### Selecting from crystals of four elements by minimum direct gap

Among 15 crystals of four elements, one with a minimum direct gap of 0.5 eV within 0.1 eV is sought. HSEsol calculations in VASP, one candidate at a time. Geometries come from a relaxation with PBEsol.

The candidates with their known mean atomic mass:

| candidate | mean atomic mass (u) |
|---|---|
| Zn2HgTe2Se (P3m1) | 110.92 |
| Rb2TiBr2Cl4 (Imm2) | 57.82 |
| La2ZnSiO6 (P4/mmm) | 46.73 |
| ScAl2Ga3N6 (P31m) | 32.68 |
| Al4Ga4As5P3 (Pm) | 53.40 |
| KNaNb2O6 (R3) | 34.39 |
| Nb2SbAsO8 (P1) | 42.54 |
| MgZn2SeS2 (P3m1) | 49.69 |
| MgPbSeS (P3m1) | 85.63 |
| ScPb2BiO6 (Fm-3m) | 76.43 |
| Sc2AlInN4 (Cm) | 35.97 |
| HfBN2Cl (I-4m2) | 50.55 |
| Ga2CuAuO4 (P-6m2) | 57.99 |
| VPb2BiO6 (Amm2) | 77.03 |
| Ba3CaNb2O9 (P6_3/mmc) | 52.12 |

Previous results for crystals of four elements mostly pair a higher mean atomic mass with a smaller minimum direct gap, and candidates are chosen accordingly. Starting with KNaNb2O6: minimum direct gap 3.5 eV. The result is too high, which points to a higher mean atomic mass. The next candidate is therefore MgPbSeS, with a mean atomic mass of 85.63 u, and it gives 2.3 eV. Above the target, so a higher mean atomic mass is tried next. Zn2HgTe2Se, at 110.92 u, gives 0.5 eV. Close enough to 0.5 eV, so this is the crystal sought.